### Matching a required mean nearest-neighbour distance within crystals that contain gallium

Out of 14 crystals that contain gallium, I want one whose mean nearest-neighbour distance comes to 2.0712 Å within 0.0300 Å. The calculations use PBEsol in Quantum ESPRESSO, and I do them for one candidate at a time.

For each candidate I already have the mean atomic mass:

| candidate | mean atomic mass (u) |
|---|---|
| Ga3AlN4 (Cm) | 37 |
| Ga2Pt (antifluorite) | 112 |
| Ga5Sb2As2P (R3m) | 77 |
| AlGaS3 (R-3) | 39 |
| Al2GaBN4 (Pm) | 24 |
| GaAuRu2 (P4/mmm) | 117 |
| SrCaTaGaO6 (I-4) | 47 |
| GaCoRe2 (Heusler) | 125 |
| Y2GaInS6 (P-6m2) | 55 |
| AlGa4InSb6 (P3m1) | 96 |
| AlGa2AsN2 (P3m1) | 45 |
| AlGa3Sb2P2 (P3m1) | 68 |
| Ga2InAu3C3 (P-62m) | 98 |
| GaInSb2 (P-4m2) | 107 |

My choice follows a trend from earlier results for crystals that contain gallium: a higher mean atomic mass mostly means a larger mean nearest-neighbour distance.

1. The first calculation, for AlGa4InSb6, gives a mean nearest-neighbour distance of 2.6650 Å.
2. Above the target, so next comes Ga3AlN4, whose mean atomic mass is lower at 37 u. It gives 1.9203 Å.
3. Linear estimate from the last two results: a mean atomic mass of about 49 u. Nearest remaining candidate: SrCaTaGaO6, with 47 u. Result: 2.0806 Å.

This is the crystal I was looking for, so the search ends here.